Which strain along [100] under uniaxial stress gives Ta2O5 (Cmmm) the wanted band gap

To find the strain along [100] under uniaxial stress at which the band gap of Ta2O5 (Cmmm) is 1.997 eV, within 0.010 eV, I ran a series of calculations with PW91 in SIESTA. For the structures, I took the ones previously relaxed with PBE. Runs are possible only at -3, -1.5, 0, +1.5 and +3 %, so that is the set of settings to choose from.

The first run, at -3 %, gave 2.166 eV.
Since the starting run sat at the extreme end of the range and its result was already too high, the search could only move the other way. I tried -1.5 % next and got 2.128 eV.
A straight line through the last two runs reaches the target at about +3.7 %, and the nearest setting available is +3 %, which gave 1.946 eV.
The last two runs, joined by a straight line, point to about +1.7 %. I ran the nearest setting available, +1.5 %, which came out at 2.001 eV.
Since this lies within the tolerance, the search was complete after four runs.